For Si7Ge3Sn4 (R3m), the density should come to 4.340 g/cm³, within 0.010 g/cm³, and the task is to find the pressure that does this. Calculations are made with GFN1-xTB in tblite. The calculations can be set up at 0, 1.5, 3 and 4.5 GPa, and at no other settings.

Starting at 0 GPa, the calculation gives 4.158 g/cm³. The value so far is too low. Since pressure raises the density, the next run moves to 3 GPa, which gives 4.337 g/cm³. The target of 4.340 g/cm³ is now met within the tolerance, so the search ends after two runs.